Tuning the volume per atom of Zn4SeS3 (Pmm2) by share of Zn replaced by Mg

The share of Zn replaced by Mg at which the volume per atom of Zn4SeS3 (Pmm2) equals 23.28 Å³ within 0.10 Å³ is sought. Calculations are carried out with PET-OMat-S in UPET 0.3.1. Runs are restricted to the settings 0, 25, 50 and 75 %.

The search is started at 0 %, where 21.01 Å³ is found. The first run was made at the extreme setting of the range, and the value obtained there was too low. Only settings on one side remain, so 50 % is run next. It gives 22.50 Å³.

A straight line through the last two runs reaches the target at about 76 %. The nearest available setting, 75 %, is used next and gives 23.23 Å³. With this result inside the tolerance, the search is complete after three runs.